Which of 11 crystals that contain gallium has an elastic constant C13 of 32.7 GPa, within 3.0 GPa? I calculate the elastic constant C13 with MACE-MPA-0 in MACE, one candidate at a time.

From earlier calculations I already know the mean nearest-neighbour distance of every candidate:

| candidate | structure | mean nearest-neighbour distance (Å) |
|---|---|---|
| Ga2In5N7 | R3m | 2.085 |
| ScGaCu2O4 | R-3m | 1.918 |
| Cs2LiGaI6 | P4/mmm | 3.101 |
| GaBAsN | P3m1 | 1.828 |
| AlGaIn3As5 | R3m | 2.558 |
| AlGa4As4P | I-4m2 | 2.455 |
| Al2Ga3InP6 | P3m1 | 2.395 |
| GaIn3As2N2 | P3m1 | 2.291 |
| V2Ga2CoRe3 | R3m | 2.549 |
| GaInS2 | R3m | 2.583 |
| GaInTe3 | R32 | 2.815 |

To pick candidates, I rely on what earlier results show for crystals that contain gallium: those with a larger mean nearest-neighbour distance mostly have a lower elastic constant C13.

1. My first calculation is for AlGa4As4P, which gives 56.3 GPa.
2. The result is above the target. I therefore choose GaInS2, with a larger mean nearest-neighbour distance of 2.583 Å, and get 13.1 GPa.
3. I draw a straight line through the last two points and read off a mean nearest-neighbour distance of about 2.525 Å. Among those left, V2Ga2CoRe3 (2.549 Å) is nearest, and I get 182.8 GPa.
4. Too high. The next candidate should have a larger mean nearest-neighbour distance, so I pick AlGaIn3As5 (2.558 Å), which gives 32.3 GPa.

It matches the target of 32.7 GPa within the tolerance, so this is the crystal I was looking for.